Among 11 crystals that contain iridium, we look for one whose formation energy equals -0.33 eV/atom, within 0.04 eV/atom, calculating one candidate after another with PBE in VASP 6.6.1. Below, each candidate appears with its known mean atomic mass.

| candidate | structure | mean atomic mass (u) |
|---|---|---|
| Li2IrMoO6 | R-3 | 39.80 |
| LuYIr6B4 | P6/mmm | 121.70 |
| InAgIr4O8 | F-43m | 79.97 |
| NiIrRuSi6 | I4mm | 57.83 |
| NiCuIr | P3m1 | 104.82 |
| MgIrAs2 | R3m | 91.59 |
| La2Ga4Pd3Ir | P4mm | 106.82 |
| CuAgIrRu | P3m1 | 116.18 |
| CoIr2Ru | C2/m | 136.11 |
| CuPdIr4 | P4/mmm | 156.47 |
| ScCoIr | Pnma | 98.70 |

Among crystals that contain iridium, a higher mean atomic mass mostly goes with a higher formation energy, according to earlier results. The search uses this to choose among the candidates. For the first candidate, CuPdIr4, the calculation yields a formation energy of 0.74 eV/atom. To bring the result down toward the target, we choose a lower mean atomic mass: ScCoIr with 98.70 u, giving -0.42 eV/atom. A straight line through the last two results puts the target at a mean atomic mass of about 103.18 u. Of the remaining candidates, NiCuIr comes nearest (104.82 u) and gives 0.06 eV/atom. No untried candidate has mean atomic mass between 98.70 u and 104.82 u, which is where the results and the search rule place the wanted crystal. The search therefore ends here. The closest value comes from ScCoIr, with -0.42 eV/atom.